The question for this entry: at which biaxial strain in the (001) plane does the minimum direct gap of ScNiBi (half-Heusler) reach 0.852 eV, within 0.008 eV? We answer it with G0W0@PBE calculations in VASP. The crystal structures were relaxed beforehand with PBE, not with the method used for these values. The setup allows runs at -2.4, -1.6, -0.8 and 0 % and at nothing in between.

We start at -1.6 % and get 0.914 eV.
That is too high, and a single run does not tell us which way to go, so we make a second run at 0 %. It gives 0.810 eV.
From the last two runs, a straight line predicts the target at roughly -0.65 %. The nearest setting on offer is -0.8 %. It yields 0.847 eV.
That meets the target of 0.852 eV within the tolerance, so no further runs are needed.